Tuning the surface energy of Ti (hcp) by thickness of a film with (0001) faces

Goal: find the thickness of a film with (0001) faces at which the surface energy of Ti (hcp) equals 1.852 J/m² to within 0.006 J/m². Method: PBE calculations in VASP. For this question, the set of allowed settings is fixed: 4.6, 9.3, 13.9 and 18.6 Å.

Run 1 is at 18.6 Å and gives 1.967 J/m². The result of the first run, made at the edge of the range of settings, was above the target. This leaves settings on one side only. Of these, 13.9 Å is run next, with the result 1.966 J/m². The direction was right, but the step was too small. A run at 9.3 Å, further in the same direction, gives 1.959 J/m². The last step went the right way but not far enough. The next run is further on, at 4.6 Å. It gives 1.851 J/m². No further runs are needed, because this value is within the tolerance. In total, the search took four runs.

The following table summarizes every run above, listed in the sequence in which it was done.

| thickness (Å) | surface energy (J/m²) |
|---|---|
| 18.6 | 1.967 |
| 13.9 | 1.966 |
| 9.3 | 1.959 |
| 4.6 | 1.851 |